The search determines the biaxial strain in the (100) plane at which the mean nearest-neighbour distance of Ge5SnN8 (Pm) reaches 1.8621 Å to within 0.0006 Å, using PET-OMat-S calculations in UPET. The computed data cover only the settings -1, -0.5, 0, +0.5 and +1 %.

Run one, at +0.5 %, gives 1.8689 Å. The value so far is too high. Since stretching a crystal usually moves its atoms apart, the next run uses 0 %, which gives 1.8658 Å. A straight line through the last two runs reaches the target at about -0.60 %, and the nearest available setting, -0.5 %, gives 1.8624 Å. The target of 1.8621 Å is thus met within the tolerance.